To locate the share of In replaced by Bi giving a density of 8.776 g/cm³ (within 0.100 g/cm³) for GaIn3O6 (R3), a series of SevenNet-0 calculations was run in SevenNet. The grid of settings comprised 0, 33.3, 66.7 and 100 % only.

The initial setting was 33.3 %, giving 7.663 g/cm³. Since the value was below the target and one run gave no indication of direction, a second calculation was performed at 0 %, yielding 6.824 g/cm³. According to a linear estimate based on the last two runs, the target lay at about 77 %. The next run was therefore made at 66.7 %, giving 8.429 g/cm³. The change was in the right direction but insufficient. Continuing to 100 % gave 8.809 g/cm³. This agreed with the target of 8.776 g/cm³ within the tolerance, and no more runs were needed after four runs.